**Which of the crystals that contain silver has the desired maximum zone-centre phonon frequency without LO shift**

The target is a maximum zone-centre phonon frequency without LO shift of 161.21 cm⁻¹, with a tolerance of 10.00 cm⁻¹, and the candidates are 15 crystals that contain silver. Their maximum zone-centre phonon frequency without LO shift is calculated one by one with PET-OMAD-S in UPET.

For each candidate, the mean nearest-neighbour distance is already known from earlier calculations. These values are listed below.

| candidate | mean nearest-neighbour distance (Å) |
|---|---|
| BaAgAs (P6_3/mmc) | 2.91 |
| AgMo (Cmmm) | 2.62 |
| CuAg2 (I4/mcm) | 2.55 |
| Ti2CuAg (P4/mmm) | 2.68 |
| CdAg3 (Cu3Au type) | 2.90 |
| Ag3RhSn4 (P2/m) | 2.72 |
| Mg2AgAu (Heusler) | 2.83 |
| MgAg (CsCl type) | 2.84 |
| AlAgS2 (I-42d) | 2.32 |
| Y3Mg3CuAg2 (Amm2) | 2.83 |
| LiY3Mg3Ag2 (Amm2) | 2.90 |
| ZrAg2 (I4/mmm) | 2.87 |
| Ag3Pt (P6_3/mmc) | 2.82 |
| Sr2AgCBr (P4/mmm) | 2.59 |
| GaAgPtRu (F-43m) | 2.67 |

Earlier results suggest a useful rule for crystals that contain silver: where the mean nearest-neighbour distance is larger, the maximum zone-centre phonon frequency without LO shift is mostly lower. The search followed this rule in choosing candidates.

As a starting point, Y3Mg3CuAg2 is calculated, giving a maximum zone-centre phonon frequency without LO shift of 283.26 cm⁻¹. This is too high, so a crystal with a larger mean nearest-neighbour distance is tried next: BaAgAs, whose mean nearest-neighbour distance is 2.91 Å. It gives 167.09 cm⁻¹. With this result the search is complete: this crystal is the one that was looked for, and it took two runs to find it.